Worked exercise: from a list of 9 sheets that contain iodine, identify one with an electron affinity of 3.59 eV, give or take 0.04 eV. The calculations use HSE06@PBE in GPAW and are done one by one. The crystal structures had been relaxed beforehand with PBE+D3(BJ).

The table below gives the band gap of each candidate, taken from earlier calculations.

```
candidate          form  band gap (eV)
LaIO           2 layers           5.18
Ga2Te2ICl      2 layers           2.44
LiAuI4     single layer           1.53
PbI2           3 layers           2.96
SbAsI6         2 layers           2.61
BiSbSe2I2      2 layers           2.03
SrPbI2Br2      2 layers           3.54
MgZnI4         2 layers           2.86
SnPbI4     single layer           2.82
```

Among sheets that contain iodine, a larger band gap has mostly gone with a smaller electron affinity in earlier results, and this guides which candidate to try.

Take MgZnI4 first. Its calculated electron affinity is 3.87 eV. Since the value is too high, we choose SrPbI2Br2, with a larger band gap of 3.54 eV, and obtain 3.58 eV. This is the crystal we were looking for, so the search ends here.